## Which of the crystals that contain antimony reaches a target refractive index at 589 nm

Candidates from a set of 8 crystals that contain antimony are calculated one at a time with r2SCAN+D3(BJ) in VASP, until one shows a refractive index at 589 nm of 5.802 within 0.070.

The following table gives the band gap of each candidate as obtained in earlier calculations.

| candidate | band gap (eV) |
|---|---|
| SiSbTe2S (P1) | 0.871 |
| Si2Sb2TeS5 (P1) | 1.088 |
| SiSbTe3 (R-3) | 0.739 |
| Sc3SbTe4Se2 (Pm) | 0.817 |
| Si2Sb2Te3S3 (P1) | 0.925 |
| Bi3SbTe4Se2 (Pm) | 0.444 |
| Ga3SbTe4Se2 (Pm) | 0.548 |
| SbAs3Te4Se2 (Pm) | 0.302 |

For crystals that contain antimony, earlier results link a larger band gap to a lower refractive index at 589 nm in most cases, which directs the search.

Starting with Si2Sb2TeS5, we find a refractive index at 589 nm of 4.138. To bring the value up, we select Ga3SbTe4Se2, whose band gap of 0.548 eV is smaller, and obtain 4.147. The value falls short of the target, and we choose SbAs3Te4Se2, whose band gap is smaller at 0.302 eV. It gives 5.842. This crystal meets the requirement, and no further candidates need checking.